A search was made for the biaxial strain in the (001) plane at which the minimum direct gap of ZnPbO2 (P4/nmm) equals 2.53 eV to within 0.02 eV, using PBE0 as implemented in VASP 6.6.1. All calculations start from geometries that had been relaxed with PBEsol. Calculations are available only at 0, +1, +2 and +3 %, so the search is confined to these settings.

The value obtained at 0 %, the starting point, is 2.94 eV.

With the first run placed at one end of the range of settings and its result too high, the remaining candidates all lay on one side, and the following run, at +1 %, gave 2.80 eV.

According to a linear estimate from the last two runs, the target lies near +2.9 %. At +3 %, the nearest setting available, the calculation yields 2.54 eV.

That result falls within the tolerance, which brought the search to an end.